We looked among 9 crystals that contain titanium for one whose band gap came to 2.357 eV, within 0.020 eV, calculating one candidate after another with PBEsol in GPAW. Before these calculations, the crystal structures had been relaxed with PBE+D3(BJ). The table gives the mean atomic mass of each candidate, known in advance.

| candidate | structure | mean atomic mass (u) |
|---|---|---|
| TiCl4 | P2/c | 38 |
| Ti2Sn2SeS7 | P3m1 | 53 |
| TiBr2Cl2 | Cmmm | 56 |
| TiMoS4 | P2/m | 45 |
| TiSn2Se2S4 | P-3m1 | 63 |
| TiNbW2Se8 | P3m1 | 95 |
| Ti2Se3S | P3m1 | 61 |
| HfTiS4 | P3m1 | 59 |
| Ti2BrN2F | Pmm2 | 37 |

This rule held for crystals that contain titanium in earlier results: those with a higher mean atomic mass mostly had a smaller band gap. It shaped the order of the search. TiBr2Cl2 was calculated first. Its band gap came to 0.256 eV. The value was too low, pointing to a lower mean atomic mass. The next candidate, TiCl4 with 38 u, gave 2.370 eV. The match was close enough to 2.357 eV, and the search among the crystals ended with this one.